Suppose we need the film height of Hf3Se2S4 (single layer) to be 3.074 Å, to within 0.005 Å. At which biaxial strain in its plane does that happen? Calculations with r2SCAN in VASP 6.6.1 can tell us. Keep in mind that runs can only be done at the following settings: -1.5, -0.75, 0, +0.75 and +1.5 %.

Starting at +0.75 %, the result is 2.999 Å.

Too low so far. One run is not enough to tell the direction, so the next calculation is at +1.5 %, giving 2.974 Å.

A straight line through the last two runs reaches the target at about −1.50 %. The nearest available setting is −1.5 %, which gives 3.075 Å.

Since this lies within the tolerance, no further runs are needed.